Among 13 crystals that contain nickel, a crystal with a transverse speed of sound of 2.569 km/s, within 0.040 km/s, is sought. Candidates are calculated one after another with EAM, using LAMMPS. For all candidates, the mean atomic mass is available beforehand, as listed below.

| candidate | mean atomic mass (u) |
|---|---|
| FeNi6Pt (Fm-3m) | 75 |
| Fe2Ni3Pt3 (P4mm) | 109 |
| Fe2NiPt (R-3m) | 91 |
| Co4NiCu2Pt (P2/m) | 77 |
| Fe2Co2Ni (Imm2) | 58 |
| CoNiPt2 (Cm) | 127 |
| Fe4CoNi4Pt (Pm) | 71 |
| Co2NiPt12 (I4/m) | 168 |
| Ni5Pd (P-3m1) | 67 |
| FeNi5 (Pmmm) | 58 |
| CoNi2Cu (P4mm) | 60 |
| NiCu2Pt (I4/mmm) | 95 |
| FeNiPdPt (P4/mmm) | 104 |

Earlier results show a trend for crystals that contain nickel: those with a higher mean atomic mass mostly have a lower transverse speed of sound. Candidates are chosen with this in mind.

The search starts with FeNi5, for which the calculation gives 3.426 km/s. Because the result lies above the target, the choice falls on a crystal with a higher mean atomic mass, namely Fe2Ni3Pt3 (109 u). The calculated value is 1.889 km/s. From the last two results, a straight line gives a mean atomic mass of about 86 u as the estimate for the target. The candidate closest to it among those remaining is Fe2NiPt (91 u), for which the calculation gives 1.834 km/s. With Fe2NiPt, the search moved away from the target rather than toward it, in contradiction to the rule of thumb. Evidently more than the mean atomic mass is involved. The search is carried on from here. Because the result lies below the target, the choice falls on a crystal with a lower mean atomic mass, namely CoNi2Cu (60 u). The calculated value is 2.899 km/s. A linear estimate through the last two points indicates a mean atomic mass of about 70 u for the target. The remaining candidate nearest to this is Fe4CoNi4Pt, at 71 u, which gives 2.256 km/s. The straight line defined by the two most recent results reaches the target at a mean atomic mass near 66 u. Accordingly, Ni5Pd is calculated next, its mean atomic mass of 67 u being the closest among those left. The result is 2.568 km/s. This result, 2.568 km/s for Ni5Pd, satisfies the target, and the search concludes.